Search among 12 crystals that contain iron for a mean nearest-neighbour distance of 2.531 Å, tolerance 0.020 Å. Each candidate run separately with AM05 in VASP 6.6.1. Known mean atomic mass for each candidate:

| candidate | mean atomic mass (u) |
|---|---|
| FeCo2Sn3 (Cmmm) | 88.31 |
| AlInFe6C2 (Fm-3m) | 50.09 |
| TiFe (CsCl type) | 51.86 |
| FeTe2 (Pnnm) | 103.68 |
| Rb2LiFeF6 (P-3m1) | 34.77 |
| FeCo3Ni3Pt (P4mm) | 75.48 |
| Fe3CoNiPt (P4mm) | 80.04 |
| FeTe (rock salt) | 91.72 |
| MnFeCo3Ni3 (P4mm) | 57.96 |
| AlFe3 (Fm-3m) | 48.63 |
| Fe2CoSi (F-43m) | 49.68 |
| ScFeBi2O6 (R3) | 61.48 |

We pick using a trend seen before in crystals that contain iron. Those with a higher mean atomic mass mostly have a larger mean nearest-neighbour distance. The trend is not assumed beyond crystals that contain iron. First candidate: AlFe3. Mean nearest-neighbour distance: 2.451 Å. Under target, so higher mean atomic mass next. Candidate MnFeCo3Ni3, mean atomic mass 57.96 u. Result: 2.442 Å. MnFeCo3Ni3 does not follow the rule. Other factors besides mean atomic mass matter. Going on. Under target, so higher mean atomic mass next. Candidate ScFeBi2O6, mean atomic mass 61.48 u. Result: 2.056 Å. Wrong direction with ScFeBi2O6, despite its mean atomic mass. Keep searching. Under target, so higher mean atomic mass next. Candidate FeTe2, mean atomic mass 103.68 u. Result: 2.512 Å. This is the one. We stop here.